## Finding the biaxial strain in its plane that gives SnSeS (single layer) a chosen band gap

We want to find the biaxial strain in its plane at which SnSeS (single layer) has a band gap of 1.514 eV, with a tolerance of 0.010 eV. To do this, we run HSE06@PBE calculations in GPAW 26.7.0 at several settings. Before these calculations, the structures had been relaxed with another method, PBEsol. Runs were not possible at arbitrary settings. We could use -2, -1, 0, +1 and +2 % and no others.

At +2 %, the starting point, the calculation yields 1.780 eV. With the starting setting at one extreme and its result too high, the remaining options all lay in one direction. Following that direction, 0 % was run next and gave 1.655 eV. A linear estimate from the last two runs puts the target at roughly -2.3 %. The nearest setting available is -2 %, and the run there yields 1.512 eV. The value is within the tolerance, which completes the search after three runs.